# Maximum atomic spin moment as a selection criterion for crystals of space group Fmm2

Among 12 crystals of space group Fmm2, one is sought whose maximum atomic spin moment lies within 0.05 μB of 0.93 μB. The maximum atomic spin moment is obtained candidate by candidate from PBE calculations in GPAW 26.7.0.

The table below lists the density of states near the Fermi level for each candidate, taken from earlier calculations.

| candidate | DOS within 0.2 eV of the Fermi level (states/eV per atom) |
|---|---|
| Fe2CoNiB2 | 0.929 |
| Fe2NiRuB2 | 0.798 |
| CoNi2PtB2 | 0.633 |
| CoNi3B2 | 0.719 |
| FeCoNi2B2 | 0.894 |
| Fe2NiPdB2 | 0.696 |
| Fe2NiPtB2 | 0.703 |
| FeNi3B2 | 0.804 |
| MnFe2NiB2 | 0.607 |
| MnCoNi2B2 | 0.855 |
| NiAu2Pd2Pt3 | 1.317 |
| Co3NiB2 | 1.197 |

Among crystals of space group Fmm2, a higher density of states near the Fermi level has mostly gone with a smaller maximum atomic spin moment in earlier results, and the choice is guided by this.

The search begins with Fe2CoNiB2, which gives 1.90 μB.

With the result above the target, NiAu2Pd2Pt3 follows, having a density of states near the Fermi level of 1.317 states/eV per atom, which is higher. Its result is 0.87 μB.

With the result below the target, Co3NiB2 follows, having a density of states near the Fermi level of 1.197 states/eV per atom, which is lower. Its result is 0.92 μB.

That result is within the tolerance, and this crystal is therefore the one sought.